Selecting by Young's modulus among crystals that contain magnesium

In this section I look among 11 crystals that contain magnesium for one whose Young's modulus is 193 GPa, to within 6 GPa. Each candidate was calculated in turn with SevenNet-0, using SevenNet. For each candidate I already have the volume per atom from previous calculations, which the following table lists.

```json
[
  {"candidate": "MgGeO3 (R32)", "volume per atom (Å³)": 9.97},
  {"candidate": "MgPd (CsCl type)", "volume per atom (Å³)": 16.19},
  {"candidate": "MgCdW2O8 (P2)", "volume per atom (Å³)": 12.41},
  {"candidate": "Ca3MgSe4 (Pm-3m)", "volume per atom (Å³)": 25.14},
  {"candidate": "Mg2SiGeN4 (Pc)", "volume per atom (Å³)": 11.43},
  {"candidate": "Mg3Si2Ge2SnN8 (P1)", "volume per atom (Å³)": 12.23},
  {"candidate": "Mg3Bi2 (Pn-3m)", "volume per atom (Å³)": 32.34},
  {"candidate": "Mg2SiSnN4 (I-4)", "volume per atom (Å³)": 12.56},
  {"candidate": "MgZn2CdO4 (Ima2)", "volume per atom (Å³)": 14.07},
  {"candidate": "Ca2MgSO6 (Fm-3m)", "volume per atom (Å³)": 10.42},
  {"candidate": "Mg2GeSnO6 (R3)", "volume per atom (Å³)": 10.90}
]
```

My choice is guided by earlier results for crystals that contain magnesium, in which those with a larger volume per atom mostly show a lower Young's modulus. I began with Mg2GeSnO6, for which the Young's modulus comes out as 185 GPa. Too low. The next choice is therefore MgGeO3, with a smaller volume per atom of 9.97 Å³. Its result is 221 GPa. Since the value exceeds the target, the next candidate should have a larger volume per atom. I chose Ca2MgSO6 (10.42 Å³) and obtained 193 GPa. That matches the target of 193 GPa, and the search among the crystals is complete.